**Minimum direct gap of Ge3N4 (P6_3/m) as a function of biaxial strain in the (0001) plane**

The question here is at which biaxial strain in the (0001) plane the minimum direct gap of Ge3N4 (P6_3/m) reaches 1.77 eV, within 0.04 eV. We answer it with calculations using PBEsol in VASP. Before these calculations, all structures had been relaxed with PBE. Keep in mind that runs exist for -1, 0, +1 and +2 % only.

At 0 %, the first run gives 1.69 eV.

That is too low, and one run alone does not show which way to go, so a second run is made at +1 %. It gives 1.46 eV.

The last step went the wrong way, so the next run is at -1 %, on the other side. It gives 1.88 eV.

The closest result is 1.69 eV, obtained with 0 %. That setting and its neighbour form the pair -1 % and 0 %, whose results bracket 1.77 eV without either falling within the tolerance. A straight line between them meets the target at approximately -0.4 %.